Aim: find the share of Ni replaced by Co at which Ni4Si3Ge (Pm) has a volume per atom of 11.775 Å³ (tolerance 0.020 Å³). Method: LDA, run in CP2K. Calculations are limited to the settings 0, 25, 50, 75 and 100 %.

At 75 % the result is 11.508 Å³. Too low so far, and one run does not show which way to move. Second run at 50 %: 11.584 Å³. The change was in the right direction but too small. Continued to 0 %, which gives 11.765 Å³. Inside the tolerance, so search finished. Total: three runs.